## Using pressure to adjust the lattice parameter a of Zn3Cd2Te4Se (R3m)

The goal is a lattice parameter a of 4.2993 Å for Zn3Cd2Te4Se (R3m), with a tolerance of 0.0030 Å. We vary the pressure and calculate each case with PET-MAD-S 1.6+D3(BJ) in UPET. Not every setting can be computed. The runs are limited to 0, 0.5, 1, 1.5 and 2 GPa.

The search begins at 0 GPa, and this run gives 4.3505 Å. Here the result is too high. Since pressure usually shortens the lattice parameters, we can tell where to look rather than guess. The next run uses 0.5 GPa, and it yields 4.3348 Å. Following the straight line through the last two runs leads to about 1.63 GPa. So the next run is at 1.5 GPa, which yields 4.3056 Å. We moved in the right direction, but not far enough. So we continue to 2 GPa, which gives 4.2919 Å. The search ends without a match. The results for 1.5 GPa and 2 GPa bracket 4.2993 Å, yet neither falls within the tolerance. We keep 1.5 GPa as the closest, at 4.3056 Å. A linear estimate places the target near 1.73 GPa.